Finding the biaxial strain in the (001) plane that gives Sr2HfTiO6 (Amm2) the wanted volume per atom

We look for the biaxial strain in the (001) plane at which Sr2HfTiO6 (Amm2) has a volume per atom of 13.110 Å³, within 0.030 Å³, and run PBEsol calculations in VASP to find it. The workflow accepts only -2, -1, 0, +1 and +2 % as settings, so the answer has to come from this list.

Our first run uses -1 % and returns 12.786 Å³. The current value is too low. Physics tells us that stretching a crystal usually gives it more volume. On that basis we pick 0 % next and get 12.941 Å³. Fitting a straight line to the last two runs puts the target near +1.1 %. We take +1 %, the closest setting, which yields 13.101 Å³. That is close enough to the target of 13.110 Å³, and the search ends.